Problem: at which strain along [0001] under uniaxial stress does the maximum zone-centre phonon frequency without LO shift of HfB2 (P6/mmm) reach 854.5 cm⁻¹, to within 1.0 cm⁻¹? We answer this with AM05 calculations in SIESTA. Keep in mind that calculations are available only at 0, +1, +2 and +3 %, so the answer has to be one of these settings.

Starting at 0 %, we find 838.1 cm⁻¹.

A value that is too low at an extreme setting leaves only one direction open. Accordingly, +2 % was examined next, and it gave 854.3 cm⁻¹.

That is close enough to the target of 854.5 cm⁻¹, and the search ends after two runs.